Target: a formation energy of -0.2643 eV/atom, within 0.0100 eV/atom. Candidates: 11 crystals that contain gallium. Each is calculated in turn with PBEsol in VASP 6.6.1.

The following table gives the volume per atom of the candidates. These values come from earlier calculations.

```
candidate	structure	volume per atom (Å³)
Sc2GaBN4	Imm2	10.1
ScTaGa2Ni2	Pmc2_1	14.5
Al5Ga3In4As6P6	P1	23.1
Ga5SbAs3P	R3m	23.3
GaB4P2N3	R3m	9.3
Ga2In2As3P	P3m1	24.7
Ga3AgAs2Te2	P-4m2	26.2
Al5GaAs6	Pm	22.9
Ga5As2P3	R3m	21.1
GaIn6P7	R3m	24.6
Ga2Tl2TeSe2S	Fmm2	25.9
```

The choice of candidates relies on earlier results for crystals that contain gallium. There, the formation energy mostly rises with the volume per atom. Those with a larger volume per atom mostly have a higher formation energy.

The first calculation is for ScTaGa2Ni2. The result is -0.5013 eV/atom. The result falls short. The search moves to a larger volume per atom. The candidate is GaIn6P7, at 24.6 Å³. The result is -0.2153 eV/atom. The target should lie near a volume per atom of 22.9 Å³, by a straight line through the last two results. Al5GaAs6 has 22.9 Å³, the nearest value left. The calculation gives -0.4125 eV/atom. Too low. The next pick is Ga5SbAs3P, whose volume per atom is larger, at 23.3 Å³. It gives -0.2574 eV/atom. This crystal is the one sought. The search ends after four runs.